### Searching crystals that contain carbon for a wanted electron–phonon coupling constant

Among 13 crystals that contain carbon, which one has an electron–phonon coupling constant close to 0.47? We accept anything within 0.03. Each run is a PBEsol calculation in the unnamed plane-wave code.

Here is the Drude plasma energy of each candidate. We know these from earlier calculations.

```
candidate	Drude plasma energy (eV)
ZrTi2C3 (P-3m1)	3.482
ZrAlC2 (R-3m)	5.621
Hf2PC (P-3m1)	3.670
WMoC (I4_1md)	4.839
NbWC2 (Imm2)	4.579
NbW2CN2 (P-6m2)	4.610
Sc2BC2 (I4/mmm)	3.975
Zr2NbCN2 (P3m1)	6.498
Ta2NbVC2 (P3m1)	2.497
Hf2TaC2N (P3m1)	5.542
WMoC (R3m)	6.247
Ta2NbC3 (P-3m1)	7.541
Nb3CN2 (Amm2)	3.498
```

For crystals that contain carbon, a higher Drude plasma energy mostly goes with a larger electron–phonon coupling constant. That is what earlier results show. So it guides which candidate we pick.

First up is Hf2TaC2N, which gives 0.73.

The result is too high, so the next Drude plasma energy should be lower. Sc2BC2 has 3.975 eV. It gives 0.29.

The last two results define a straight line. That line reaches the target near a Drude plasma energy of 4.616 eV. So we take NbW2CN2, at 4.610 eV, and get 0.33.

We fell short. So we pick WMoC (I4_1md), which has a higher Drude plasma energy of 4.839 eV. The result is 0.46.

That is close enough to the target. This crystal is the one, and it took four runs to find.